# Searching crystals of three elements for a target band gap

Out of 9 crystals of three elements, we look for one with a band gap of 2.0 eV, within 0.1 eV, and compute the band gap one candidate at a time with PBEsol+D3 in PySCF 2.15.1. We don't relax the structures in these runs. That step uses PBEsol, a different method, and happens first. The table gives the mean atomic mass of each candidate, which we know from the start:

| candidate | structure | mean atomic mass (u) |
|---|---|---|
| AlInP2 | P-4m2 | 50.94 |
| Al3SbP2 | I-4m2 | 44.11 |
| BaSeS3 | P2_1/m | 62.50 |
| B12SbP | R3m | 20.18 |
| AgSbS2 | C2/c | 73.44 |
| GaIn3Sb4 | P-43m | 112.65 |
| Na4SeS | P4/mmm | 33.83 |
| Si2CO6 | C2 | 18.24 |
| GaAlN2 | P-4m2 | 31.18 |

Among crystals of three elements, a higher mean atomic mass mostly goes with a smaller band gap, judging by earlier results. That guides our choice here.

We begin with Al3SbP2 and get 0.9 eV. That is too low, so we pick a crystal with a lower mean atomic mass: GaAlN2, at 31.18 u, which gives 2.8 eV. If we draw a straight line through the last two points, the target sits near a mean atomic mass of 36.62 u. The closest remaining candidate is Na4SeS, at 33.83 u, and it gives 2.1 eV. That is the one we want, so we stop the search after three runs.